## Matching a target maximum gap near the Fermi level within point defects in crystals that contain sulfur

Which of 9 point defects in crystals that contain sulfur has a maximum gap near the Fermi level of 0.8 eV, within 0.1 eV? I calculate the maximum gap near the Fermi level with rSCAN in GPAW, one candidate at a time.

The distance to the site's neighbours of each candidate is known from earlier calculations and is listed below.

| candidate | crystal structure | defect | mean distance to neighbours (Å) |
|---|---|---|---|
| LiGaS2 | R3m | 12.5% Br | 2.7094 |
| Zn2SeS | R3m | 25% Bi | 2.5845 |
| Mg2Zn3CdS6 | P3m1 | 16.7% P | 2.3993 |
| ZnS | zinc blende | 25% Ag | 2.4632 |
| TiSn3S8 | R-3m | 12.5% I | 3.0282 |
| TaCu3S4 | P-43m | 25% Cl | 2.9021 |
| CdS | rock salt | 12.5% Lu | 2.7178 |
| Li3NbS4 | P-43m | 16.7% Ga | 2.6970 |
| MoS2 | – | 12.5% P, sheet | 2.3937 |

In earlier results for point defects in crystals that contain sulfur, the maximum gap near the Fermi level mostly went down when the distance to the site's neighbours went up. This guides the search.

1. For Li3NbS4 with 16.7% Ga, the first candidate, the maximum gap near the Fermi level comes out as 2.1 eV.
2. That is too high, so I take a crystal with a larger distance to the site's neighbours next: TiSn3S8 with 12.5% I, whose distance to the site's neighbours is 3.0282 Å. It gives 0.5 eV.
3. Drawing a straight line through the last two points, I expect the target near a distance to the site's neighbours of 2.9661 Å. I take TaCu3S4 with 25% Cl, at 2.9021 Å the nearest one left, and get 0.6 eV.
4. A linear estimate from the last two results gives a distance to the site's neighbours of roughly 2.6499 Å. The closest remaining candidate is LiGaS2 with 12.5% Br (2.7094 Å), which yields 0.8 eV.

So the answer is LiGaS2 with 12.5% Br, with 0.8 eV, reached after four runs.